Target mean nearest-neighbour distance of Zr2HfTi2N5 (R3m) and the corresponding biaxial strain in the (0001) plane

The task is to find the biaxial strain in the (0001) plane at which the mean nearest-neighbour distance of Zr2HfTi2N5 (R3m) reaches 2.1992 Å, to within 0.0010 Å. Calculations with PBEsol in the unnamed plane-wave code are used to answer it. Calculations can only be run at the following settings: 0, +0.8, +1.6 and +2.4 %.

A first calculation at 0 % yields 2.1917 Å. With the current result too low, the search moves to +1.6 %, because stretching a crystal usually moves its atoms apart. The new value is 2.2073 Å.

The last two runs, joined by a straight line, point to about +0.77 %. The run at +0.8 %, the nearest available, gives 2.1996 Å. That lies within tolerance, and no further runs are needed.